**Which of the films that contain magnesium has the ionisation energy we need**

Goal: find, among 8 films that contain magnesium, a crystal whose ionisation energy is 4.48 eV give or take 0.10 eV. Method: RPBE, code: GPAW 26.7.0, one crystal per run. The atomic positions and cell shapes used here were obtained earlier with PBEsol.

For each candidate, the band gap is known from earlier calculations and is given in the following table.

```
candidate       crystal structure    film  band gap (eV)
MgCdSe2(110)                I-42d  10.6 Å          2.120
MgCd2O3(11-20)               P3m1   3.4 Å          1.839
Mg2AsCl(11-20)                R3m  10.9 Å          0.834
MgZnSe2(11-20)                R3m   6.1 Å          2.416
MgTe3(100)                P-42_1m   3.9 Å          1.017
MgWO4(110)               I4_1/amd   9.5 Å          4.008
Mg2Si(110)           antifluorite   4.5 Å          0.602
MgTa2O6(001)             P4_2/mnm  18.4 Å          2.769
```

Among films that contain magnesium, a larger band gap mostly goes with a higher ionisation energy, according to earlier results. This tells us where to look first.

We start with MgCdSe2(110), which gives 5.90 eV. Above target, so we go to Mg2AsCl(11-20), whose band gap is smaller at 0.834 eV. Result: 4.46 eV. That is within the tolerance, so this is the crystal we were looking for.